Tuning the work function of Ru (fcc) through the thickness of a film with (001) faces

At which thickness of a film with (001) faces does Ru (fcc) attain a work function of 5.093 eV within 0.002 eV? I address this question with PBEsol in CP2K. The geometries come from an earlier relaxation with PBE, not from the method used for the properties. I could only run calculations at 3.8, 9.5, 15.2 and 21 Å, so the answer is restricted to these settings.

At 9.5 Å, the first calculation yields 5.076 eV. Since the result is too low and one run does not indicate the direction, I add a run at 21 Å, which gives 5.099 eV. Because the target falls between the values at 9.5 Å and 21 Å, the next run is at 15.2 Å. The result is 5.093 eV. This is close enough to 5.093 eV to meet the tolerance, and I stopped there.